# Crystals that contain lead: screening by minimum direct gap

Calculations with PBEsol in the unnamed code are used to identify, among 14 crystals that contain lead, a crystal with a minimum direct gap of 3.2 eV, within 0.1 eV. Candidates are taken one at a time. The candidates and their formation energies, taken from earlier calculations, are as follows.

| candidate | structure | formation energy (eV/atom) |
|---|---|---|
| Sr2TiPbO6 | I4/m | -2.49 |
| La2SnPbO6 | R-3 | -2.42 |
| ZrHf2Pb3O9 | Pmm2 | -2.55 |
| SiSn2PbO8 | P2 | -1.67 |
| NbInPb2O6 | Amm2 | -1.83 |
| Ba3Zr2PbO9 | P-3m1 | -2.85 |
| NbPb2BiO6 | Amm2 | -1.66 |
| CaZrTiPbO6 | Pmm2 | -2.84 |
| ZrTi2Pb3O9 | P4/mmm | -2.39 |
| Sr2ZrPbO6 | Fm-3m | -2.51 |
| BaTi2PbO6 | Pmm2 | -2.80 |
| SrPbO2 | P-3m1 | -1.82 |
| ZrTiPb2O6 | Cm | -2.45 |
| ZrSnPb2O6 | P4/mmm | -1.96 |

Previous results for crystals that contain lead show formation energy and minimum direct gap varying in opposite directions in most cases, those with a higher formation energy having a smaller minimum direct gap. This was used to direct the search.

1. For the first candidate, Sr2ZrPbO6, the minimum direct gap comes out as 2.8 eV.
2. The result lies below the target, so BaTi2PbO6, whose formation energy is lower at -2.80 eV/atom, is calculated next. It yields 2.2 eV.
3. Contrary to the rule of thumb, BaTi2PbO6 gives a value further from the target. The formation energy is therefore not the sole factor, and the search goes on. Since the result is too low, Ba3Zr2PbO9 is chosen next for its lower formation energy of -2.85 eV/atom. Its calculated value is 3.2 eV.

This crystal is therefore the one sought.